### Selection of crystals that contain aluminium by minimum direct gap

The search seeks, among 11 crystals that contain aluminium, one with a minimum direct gap of 0.40 eV to within 0.07 eV, calculating each candidate in turn with r2SCAN in the unnamed plane-wave code. From earlier calculations, the candidates have the following formation energies.

```
candidate    structure  formation energy (eV/atom)
Al2Cu2TeS3          C2                     -0.8051
NaMgAlSe3         C2/c                     -1.0724
AlInBAs3          Imm2                     -0.1255
Al5InN6           P3m1                     -1.3052
ScAl2B2N5          R3m                     -1.0520
Al3In3Sb5As       Pmm2                     -0.2733
Zn2AlAgTe4       I-42m                     -0.4970
AlIn2SbN4          I-4                     -0.0963
Al2InAsP2         P3m1                     -0.5670
Al4GaSb5           R3m                     -0.2610
AlAuTe2          I-42d                     -0.3483
```

Candidates are selected according to a trend among crystals that contain aluminium: earlier results show that a higher formation energy mostly goes with a smaller minimum direct gap.

Starting with Al5InN6, the result is 1.88 eV. To lower the result, Al2InAsP2, with a higher formation energy of -0.5670 eV/atom, is calculated next: 2.19 eV. The result for Al2InAsP2 moved away from the target, against the rule of thumb, so formation energy is not the only factor. To lower the result, AlInBAs3, with a higher formation energy of -0.1255 eV/atom, is calculated next: 0.48 eV. From the last two results, a linear estimate gives a formation energy of about -0.1048 eV/atom. The closest candidate left is AlIn2SbN4 (-0.0963 eV/atom), which gives 0.42 eV. The search ends here, as this crystal fulfils the requirement.